The question to be answered is at which biaxial strain in the (100) plane the volume per atom of MgZn3Cd2O6 (Cm) reaches 13.317 Å³, within 0.020 Å³. It is answered by calculations with PBEsol in VASP. Calculations can be carried out at the following settings only: 0, +1.2, +2.4 and +3.6 %.

The first run, at 0 %, gives 13.192 Å³.

The next setting is fixed by the observation that stretching a crystal usually gives it more volume. As the present value is too low, the run is made at +2.4 %. It gives 13.417 Å³.

From a linear estimate based on the last two results, the target should be reached near +1.3 %. The run is therefore made at +1.2 %, the closest setting available, and 13.307 Å³ is obtained.

The required value, 13.317 Å³, is reproduced within the tolerance, and the search is concluded.